# A target mean nearest-neighbour distance sought within crystals that contain tin

Which of 16 crystals that contain tin has a mean nearest-neighbour distance of 2.4405 Å, to within 0.0400 Å? Candidates are calculated one after another with HISS in the unnamed code.

The following table lists the candidates together with their mean atomic mass, which is already known.

| candidate | structure | mean atomic mass (u) |
|---|---|---|
| Cu2ZnSnS4 | I-4 | 54.93 |
| La4Sn3PbO4 | I4mm | 98.58 |
| VSnO4 | Pmn2_1 | 38.94 |
| Ag3Sn | Pmmn | 110.58 |
| CoCuAuSn | Pmmm | 109.54 |
| SnO2 | rutile | 50.24 |
| Ni4CuSn2Sb | I4/mmm | 82.19 |
| CoRu5Sn6 | C2/m | 106.38 |
| V12AlSn3 | Fm-3 | 62.15 |
| AuPdSn4 | P4/mmm | 129.71 |
| Cu4AuSn | C2 | 94.98 |
| NiSn | CsCl type | 88.70 |
| V6AlSn | Pm-3 | 56.42 |
| SiGeSn2O8 | I-4m2 | 38.84 |
| Zn2SiSnO6 | R3 | 37.35 |
| NiCuAu2Sn4 | C2/m | 123.88 |

Previous results for crystals that contain tin suggest that the mean nearest-neighbour distance is mostly larger when the mean atomic mass is higher, and the candidates are chosen accordingly. The initial calculation, for SnO2, returns 2.0415 Å. Too low. The search turns to NiSn, whose mean atomic mass of 88.70 u is higher, and finds 2.7177 Å. From the last two results, a linear estimate suggests a mean atomic mass of about 72.93 u. The nearest candidate still available is Ni4CuSn2Sb, with a mean atomic mass of 82.19 u. It returns 2.4937 Å. With the value too high, V6AlSn is chosen next for its lower mean atomic mass of 56.42 u. The calculation returns 2.2907 Å. This lies below the target. With its higher mean atomic mass of 62.15 u, V12AlSn3 is calculated next and gives 2.4592 Å. The deviation from the target is within the tolerance, which identifies this crystal as the one sought.